**Finding the shear strain between [0001] and [11-20] that gives ZrMoCN (P3m1) a set mean nearest-neighbour distance**

PBEsol calculations in CP2K 2026.2 are used to find the shear strain between [0001] and [11-20] at which ZrMoCN (P3m1) has a mean nearest-neighbour distance of 2.187 Å, to within 0.002 Å. Calculations can be done at 0, +1.5, +3 and +4.5 % only.

Starting at +1.5 %, the result is 2.210 Å. Too high. One run does not show which way to go, so a second run is made at +3 %: 2.198 Å. Drawing a straight line through the last two results gives about +4.4 %. +4.5 % is the nearest setting and yields 2.187 Å. This meets the target within the tolerance, and no further runs are needed.